Biaxial strain in the (001) plane and the median optical transition energy of ZnSnP2 (I-42d)

Question: at which biaxial strain in the (001) plane does the median optical transition energy of ZnSnP2 (I-42d) reach 5.12 eV, within 0.01 eV? Answered by calculations with r2SCAN (shifted to the B3LYP gap) in VASP 6.6.1. The admissible settings are -2, -1, 0, +1 and +2 %, and no others.

At -2 %, the first run gives 5.16 eV.
Since the first run already sat at an end of the range and came out too high, every remaining candidate lies on one side of it. Next: -1 %. Result: 5.12 eV.
The result lies within the tolerance around the target 5.12 eV. The search stops after two runs.